## Finding the strain along [0001] under uniaxial stress that gives Ga2BiP (R3m) a target mean nearest-neighbour distance

Problem: find the strain along [0001] under uniaxial stress for which the mean nearest-neighbour distance of Ga2BiP (R3m) is 2.481 Å, within 0.001 Å. Method: calculations with PBE, carried out in VASP 6.6.1. Runs are possible at -3, -2, -1 and 0 % and at no other setting.

The search begins with a run at 0 %, which gives 2.491 Å. The value so far is too high. Since stretching a crystal usually moves its atoms apart, the next setting to try is -1 %, which gives 2.486 Å.

A linear estimate based on the last two runs gives about -2.0 %. Running at the nearest setting, -2 %, yields 2.481 Å. So -2 % is the setting we were looking for: it gives 2.481 Å, which meets the target, and it took three runs to get there.